Which strain along [010] under uniaxial stress gives Si3Ge2 (C2/m) a band gap of 0.52 eV, within 0.02 eV? We address this with PBE calculations in PySCF 2.15.1. Calculations are available only at -3, -2, -1 and 0 %.

We start at 0 %. This gives 0.57 eV. Starting from the end of the range gives a value that exceeds the target. All remaining settings lie on one side. The next choice is −2 %, giving 0.35 eV.

The results at −2 % and 0 % bracket the target. The next run uses −1 %, between the two. This yields 0.49 eV. No available setting meets the target. The neighbouring settings −1 % and 0 % bracket 0.52 eV, but both miss the tolerance. −1 % comes closest and gives 0.49 eV. A straight line between the two results crosses the target near −0.6 %.